Which pressure gives AlB2As3 (P-3m1) the wanted lattice parameter a

The task is to find the pressure that gives AlB2As3 (P-3m1) a lattice parameter a of 3.3457 Å within 0.0008 Å. Each run is a PBE+D3(BJ) calculation in VASP 6.6.1. Runs are restricted to the following settings: 0, 0.5, 1 and 1.5 GPa.

Starting at 0.5 GPa, the result is 3.3560 Å. So far the value is too high. The next setting follows from the fact that pressure usually shortens the lattice parameters, which points to 1.5 GPa. Its result is 3.3454 Å. The value is acceptably close to 3.3457 Å, so no further runs are needed.